For SiO2 (P4_12_12), the goal is a density of 2.40 g/cm³, with a tolerance of 0.01 g/cm³. The setting to vary is the biaxial strain in the (110) plane, and each run is an LDA calculation in Quantum ESPRESSO. The available runs cover 0, +1, +2 and +3 % and nothing in between.

The first run, at +3 %, gives 2.25 g/cm³. It is known that stretching a crystal usually lowers its density. With the current value too low, the search moves to +1 % and obtains 2.35 g/cm³.

Drawing a straight line through the last two points puts the target near 0.0 %. The closest setting we can use is 0 %, and it yields 2.40 g/cm³. The value meets the target of 2.40 g/cm³ within the tolerance. The search is complete after three runs.